# Finding the strain along [1-100] under uniaxial stress that gives AlP (wurtzite) a chosen mean nearest-neighbour distance

At what strain along [1-100] under uniaxial stress does the mean nearest-neighbour distance of AlP (wurtzite) come to 2.3862 Å, within 0.0006 Å? I answered this with PBE calculations in VASP. The calculations were limited to the settings 0, +1, +2 and +3 %. Any answer therefore refers to one of these values rather than to a point in between.

Starting at 0 % gives a value of 2.3814 Å. It is known that stretching a crystal usually moves its atoms apart. As the result up to this point was too low, this pointed towards +1 %, which gave 2.3843 Å.

A linear estimate based on the last two runs gives about +1.7 %. The nearest available setting is +2 %, and there the result is 2.3873 Å. No setting gave a result within the tolerance. The target of 2.3862 Å lies between the results for +1 % and +2 %, which are neighbouring settings, but neither is close enough. The nearer of the two is +2 %, with 2.3873 Å, and a straight line between the two results reaches the target at about +1.6 %.